Calculations with PBE in GPAW are used to find the strain along [100] under uniaxial stress at which the mean nearest-neighbour distance of Al5Cu3 (Pm) matches 2.637 Å, with a tolerance of 0.001 Å. Runs were possible at -1, 0, +1 and +2 % only, and the discussion below is confined to these settings.

As a starting point, the calculation at 0 % gives 2.633 Å. At +2 %, the calculation gives 2.640 Å. This setting was selected because the preceding value was too low and because stretching a crystal usually moves its atoms apart. A linear estimate based on the last two runs places the target near +1.1 %. The closest setting that can be used is +1 %, and there the result is 2.638 Å. This lies within the tolerance, and the search therefore ends after three runs.